The task is set for GaInP2 (P-4m2). At which share of P replaced by As does its volume per atom come to 25.38 Å³, within 0.10 Å³? Calculations with PET-OMAD-S in UPET 0.3.1 are used to answer this. Runs are possible only at 0, 25, 50, 75 and 100 %.

The search is started at 25 %. The result is 23.31 Å³. The value is too low. Which way to go cannot be told from one run. A second run at 75 % gives 24.69 Å³.

A straight line through the last two results points to about 100 %. The closest available setting, 100 %, gives 25.42 Å³. The target of 25.38 Å³ is therefore reached within the tolerance. The search stops here.